Adjusting the band gap of MgTe (P4_2/mnm) by varying the pressure

The question here is which pressure gives MgTe (P4_2/mnm) a band gap of 3.24 eV, to within 0.01 eV. Calculations with r2SCAN, run in the unnamed plane-wave code, are used to answer it. Calculations are available only at the following settings: 0, 0.5, 1 and 1.5 GPa.

At 0 GPa, the starting point, the calculation gives 3.09 eV. The starting setting was the most extreme one available, and the value it produced was too low. It follows that the answer must lie among the settings on one side only. The next step therefore takes 1 GPa, with the result 3.19 eV. The last two runs, joined by a straight line, point to roughly 1.50 GPa. The closest setting that can be used is 1.5 GPa, and it yields 3.23 eV. With this the target of 3.24 eV is met within the tolerance, and the search is complete.